SnS2 (CdI2 type): biaxial strain in the (0001) plane needed for a given effective hole mass

At which biaxial strain in the (0001) plane does SnS2 (CdI2 type) have an effective hole mass of 0.918 mₑ? Tolerance 0.020 mₑ. Runs use PBE+D3(BJ) in the unnamed plane-wave code. We can compute at -0.8, 0, +0.8 and +1.6 % and at no other settings.

At 0 % the value is 0.675 mₑ. Too low. One run does not show which way to go. Second run at +0.8 %: 0.477 mₑ.

By a straight line through the last two points, the target lies at about −0.98 %. The run at −0.8 %, the closest setting available, gives 0.904 mₑ. This meets the target of 0.918 mₑ. Done after three runs.

Table of runs, in order:

| strain (%) | hole mass (mₑ) |
|---|---|
| 0 | 0.675 |
| 0.8 | 0.477 |
| −0.8 | 0.904 |